Search over biaxial strain in the (11-20) plane for a target mean nearest-neighbour distance in Ir3Ru4Re (P3m1)

Calculations with PBEsol in VASP 6.6.1 serve to locate the biaxial strain in the (11-20) plane at which Ir3Ru4Re (P3m1) reaches a mean nearest-neighbour distance of 2.58 Å, within 0.01 Å. The available settings were limited to -3, -2, -1 and 0 %.

At 0 %, the first run yields 2.64 Å. With the value too high, the choice of the next setting follows from the fact that stretching a crystal usually moves its atoms apart. It is -2 %, with a result of 2.60 Å. A straight line through the last two runs reaches the target at about -3.0 %. The nearest available setting is -3 %, which gives 2.58 Å. That result lies close enough to 2.58 Å, so no further run is needed.